The uniaxial stress of Ba2AgSbO6 (I4/m) depends on the strain along [001] under uniaxial stress, and r2SCAN runs in the unnamed code are used to find where it reaches 1.026 GPa, within 0.200 GPa. Runs are available only at the following settings: -2.4, -1.2, +1.2 and +2.4 %.

The search starts at −2.4 %, where the result is −1.886 GPa. The result is too low, and because more stretching needs more tensile stress, the search moves to −1.2 %. This run gives −0.938 GPa. A straight line through the last two runs reaches the target at about +1.3 %. The nearest available setting is +1.2 %, which gives 0.916 GPa. That lies within the tolerance, which ends the search.

The complete sequence of runs, as performed, is given in the table that follows.

\begin{tabular}{lr}
\hline
strain (\%) & uniaxial stress (GPa) \\
\hline
-2.4 & -1.886 \\
-1.2 & -0.938 \\
1.2 & 0.916 \\
\hline
\end{tabular}